# Finding the share of Ti replaced by Hf at which Ti3VO8 (C222) reaches a target lattice parameter b

To locate the share of Ti replaced by Hf at which Ti3VO8 (C222) attains a lattice parameter b of 9.9721 Å within 0.0400 Å, we performed PBEsol calculations in VASP at several settings. The setup permits computations at 0, 33.3, 66.7 and 100 %, and no further settings are included in the series.

The search opens with a run at 100 %, which gives 10.1813 Å. The extreme setting used in the first run produced a value that was too high, which leaves only one side of the range open. The run with 33.3 % follows and gives 9.7602 Å. The linear estimate from the last two runs places the target at roughly 67 %, so the next run is made at 66.7 %, the nearest setting available. It gives 9.9655 Å. That is close enough to the target, so the search stops at this point, having taken three runs.